This section looks for a crystal among 17 crystals of the CdI2 type whose degree of spin polarisation near the Fermi level is 57.7 %, within 3.0 %. Candidates are calculated one after another with PBE in VASP. Each candidate's volume per atom comes from earlier calculations and is shown in the following table.

| candidate | volume per atom (Å³) |
|---|---|
| Ni2Cu | 11.2 |
| Co2Ag | 13.3 |
| CoRu2 | 13.0 |
| Al2Co | 13.7 |
| NiIr2 | 13.5 |
| Co2Ir | 12.4 |
| CoIr2 | 13.5 |
| Fe2Pt | 13.6 |
| FeCo2 | 11.2 |
| Co2Cu | 11.3 |
| Ni2Rh | 12.2 |
| CoCu2 | 11.6 |
| CoGe2 | 14.9 |
| Ni2Pd | 12.6 |
| Co2Pd | 12.6 |
| Mg2Co | 17.2 |
| Ni2Pt | 12.8 |

Guided by earlier results for crystals of the CdI2 type, the search assumes that a larger volume per atom mostly means a lower degree of spin polarisation near the Fermi level.

1. The first candidate is Ni2Cu, and its degree of spin polarisation near the Fermi level comes out as 69.7 %.
2. Since the value is above the target, a candidate with a larger volume per atom is chosen: Ni2Rh, at 12.2 Å³. Its result is 50.1 %.
3. A straight line through the last two results puts the target at a volume per atom of about 11.8 Å³. Of the remaining candidates, CoCu2 comes nearest (11.6 Å³), and it gives 55.7 %.

This crystal is the one that was looked for, found after three runs.